**Screening of crystals of space group I4/m for a target density**

To identify a crystal with a density of 12.0 g/cm³ (tolerance 0.3 g/cm³) among 11 crystals of space group I4/m, candidates were calculated sequentially with LDA in VASP.

Candidates and their known mean atomic masses:

```
candidate    mean atomic mass (u)
TiAlBi2O6                      59
TaMo4                         113
Mg2ZrSnS2O4                    39
Sr2RuSnO6                      49
AlFeBi2O6                      60
Li2BiCl5                       50
Ni4W                           84
Sr2CuWO6                       52
Ba2CaWO6                       59
Sr2ZrNbS2O4                    49
ZrSnPb2S2O4                    75
```

For crystals of space group I4/m, earlier results indicate that a higher mean atomic mass mostly goes with a higher density. The next candidate is chosen on this basis. For AlFeBi2O6, the first candidate, the calculated density is 9.5 g/cm³. Since the value is below the target, ZrSnPb2S2O4 is chosen next for its higher mean atomic mass of 75 u. It yields 7.7 g/cm³. ZrSnPb2S2O4 moved the result away from the target. The mean atomic mass is evidently an incomplete guide, and the search continues. Since the value is below the target, TaMo4 is chosen next for its higher mean atomic mass of 113 u. It yields 12.1 g/cm³. The crystal therefore matches the target, and no further candidates are needed.